The goal is a density of 8.416 g/cm³, within 0.020 g/cm³, for ZrCo6Ge6 (P6/mmm). The setting to adjust is the biaxial strain in the (0001) plane, and each run uses r2SCAN+rVV10 in the unnamed code. For this exercise, the available settings are limited to 0, +1, +2 and +3 %.

The first run, at 0 %, gives 8.792 g/cm³. So far the result is too high, and it is known that stretching a crystal usually lowers its density. The search therefore continues with +1 % and obtains 8.665 g/cm³. Next, a linear estimate from the last two runs gives about +3.0 %, so the run is made at +3 %. It gives 8.420 g/cm³. The target of 8.416 g/cm³ is now met within the tolerance, and the search is complete.